This entry determines, by PBE+D3(BJ) calculations in VASP 6.6.1, the biaxial strain in the (100) plane at which ZrSnSe2S2 (Pm) attains a volume per atom of 24.37 Å³ within 0.01 Å³. For this question I am restricted to runs at 0, +1.2, +2.4 and +3.6 %.

A first calculation at 0 % yields 24.07 Å³.

With the value too low at this point, I use the fact that stretching a crystal usually gives it more volume. Accordingly I run +1.2 % next, which gives 24.37 Å³.

This meets the target of 24.37 Å³ within the tolerance, so no further run is needed.